The aim is to find the pressure at which BaSrTi2O6 (Fm-3m) attains a volume per atom of 12.501 Å³, to within 0.030 Å³. Calculations with PBE in VASP provide the answer. Runs are available at 0, 2.5, 5 and 7.5 GPa and at no other settings.

Starting at 0 GPa, we find 12.697 Å³.
The value so far is too high. Since pressure lowers the volume per atom, the search moves to 5 GPa, which gives 12.342 Å³.
The linear estimate from the last two runs points to about 2.8 GPa. We run the nearest available setting, 2.5 GPa, and obtain 12.513 Å³.
This is within the tolerance of the target value, so the search ends.